# Search of crystals of space group R32 for a set value of minimum direct gap

Which of 12 crystals of space group R32 has a minimum direct gap of 1.9 eV, within 0.1 eV? To answer this, the minimum direct gap is calculated for one candidate at a time with PBE in SIESTA. The geometries were taken from an earlier relaxation with PBEsol.

Known values of mean atomic mass for the candidates are as follows.

| candidate | mean atomic mass (u) |
|---|---|
| BaZrAl2O6 | 37.85 |
| ScAl2BiO6 | 40.39 |
| SrSc2HfO6 | 45.20 |
| YAlO3 | 32.78 |
| LaAl2BO6 | 29.97 |
| AlInO3 | 37.96 |
| BaHfAl2O6 | 46.58 |
| LaAl2BiO6 | 49.78 |
| Y2ZrPbO6 | 57.22 |
| LaSc3B4O12 | 25.45 |
| SrSc2ZrO6 | 36.48 |
| Sc2ZrPbO6 | 48.43 |

Among crystals of space group R32, a higher mean atomic mass has mostly gone with a smaller minimum direct gap in earlier results, and the choice of candidates is guided by this. First, AlInO3 is calculated, giving a minimum direct gap of 2.8 eV. The result is above the target, which points to a crystal with a higher mean atomic mass. LaAl2BiO6, whose mean atomic mass is 49.78 u, gives 2.8 eV. This is too high, so the next candidate has a higher mean atomic mass: Y2ZrPbO6, with 57.22 u. It gives 1.9 eV. This is the crystal sought, as its value is close enough to 1.9 eV.